Out of 11 crystals of the Cu3Au type we seek one whose net spin moment per atom is 0.92 μB to within 0.07 μB, computing the net spin moment per atom for one candidate at a time with PBEsol in FLEUR. Structural relaxation was not part of these runs. It had been done before, with r2SCAN.

Before the search starts, the density of states near the Fermi level of the candidates is already available from earlier calculations. The values are collected here.

```
candidate  DOS within 0.2 eV of the Fermi level (states/eV per atom)
Mn3Ge                                                          1.173
Mn3Pb                                                          1.391
Mn3Ga                                                          1.175
Mn3Si                                                          1.423
TiCu3                                                          1.475
CoNi3                                                          1.541
FeNi3                                                          0.738
Ni3Pt                                                          1.631
GaFe3                                                          0.529
Mn3Sn                                                          0.959
CoPt3                                                          1.428
```

The choice of candidates is guided by a trend seen in earlier results for crystals of the Cu3Au type: where the density of states near the Fermi level is higher, the net spin moment per atom is mostly smaller.

The first run is for Mn3Si and gives 1.39 μB. Because the last result exceeds the target, Ni3Pt is taken next for its higher density of states near the Fermi level of 1.631 states/eV per atom. Its result is 0.61 μB. Joining the last two results by a straight line gives a density of states near the Fermi level of roughly 1.548 states/eV per atom for the target. The nearest candidate left is CoNi3 (1.541 states/eV per atom), and it gives 0.91 μB. This crystal is the one that was looked for, so the search ends here.